Among 11 crystals that contain nitrogen, we seek a transverse speed of sound of 3.89 km/s, within 0.09 km/s. Each trial is one SevenNet-l3i5 calculation in SevenNet. Known beforehand is the mean atomic mass of every candidate:

```
candidate         mean atomic mass (u)
Sc2AlInN4 (Cmmm)                 35.97
ZrHfTi2N4O2 (P1)                 45.35
Ta3Al3N8 (Pm)                    52.56
YAl2InN4 (P2/m)                  39.21
AlGaInN3 (I4mm)                  42.26
GaInAsN (P3m1)                   68.37
Al4PN3 (Pm)                      22.62
HfCrCN (R3m)                     64.13
TaPbNO2 (P4/mmm)                 86.83
Hf3Ti5N8 (P-4m2)                 55.43
YScGaInN4 (P2/m)                 46.80
```

Earlier results for crystals that contain nitrogen show mean atomic mass and transverse speed of sound mostly moving in opposite directions: a higher mean atomic mass, a lower transverse speed of sound. The next candidate is chosen accordingly. Calculating Al4PN3 first yields a transverse speed of sound of 4.76 km/s. To bring the value down, we choose a higher mean atomic mass. YAl2InN4 has 39.21 u and gives 3.86 km/s. Its value matches 3.89 km/s within the tolerance, so this is the crystal looked for.